Which of 9 films that contain antimony has an electron affinity of 3.691 eV, within 0.030 eV? To answer this, the electron affinity is calculated for one candidate at a time with PBE in GPAW. For the relaxation of the structures, which was done first, PBEsol was used.

Values of the band gap, taken from earlier calculations, are shown for every candidate in the table.

| candidate | crystal structure | film | band gap (eV) |
|---|---|---|---|
| BiSb3(11-20) | R3m | 6.6 Å | 0.2 |
| InAlSb2(11-20) | R3m | 4.5 Å | 1.3 |
| AlSb(110) | zinc blende | 17.4 Å | 0.7 |
| AlIn2SbAs2(010) | Imm2 | 8.7 Å | 0.7 |
| In2SbN(11-20) | R3m | 3.9 Å | 1.1 |
| In2SbAs(11-20) | R3m | 8.9 Å | 0.8 |
| B2SbAs(11-20) | R3m | 3.5 Å | 1.0 |
| In3SbAsP(100) | Imm2 | 10.9 Å | 0.5 |
| CaCd2Sb2(0001) | – | 8 Å, Cd at the surface | 0.7 |

Previous results show a trend within films that contain antimony: a larger band gap mostly goes with a smaller electron affinity. The search uses this to choose. For the first candidate, In3SbAsP(100), the electron affinity comes out as 4.103 eV. Too high a result leads to In2SbN(11-20), a candidate with a larger band gap (1.1 eV). The calculation gives 3.655 eV. The last two results, on a straight line, point to a band gap near 1.1 eV. Among the candidates not yet calculated, B2SbAs(11-20) (1.0 eV) lies nearest and gives 4.085 eV. The search ended without a match. Based on the results gathered and the rule that guided the search, the wanted crystal was expected to have a band gap between 1.0 eV and 1.1 eV, yet none of the untried candidates fell within that range. The closest result was that of In2SbN(11-20), at 3.655 eV.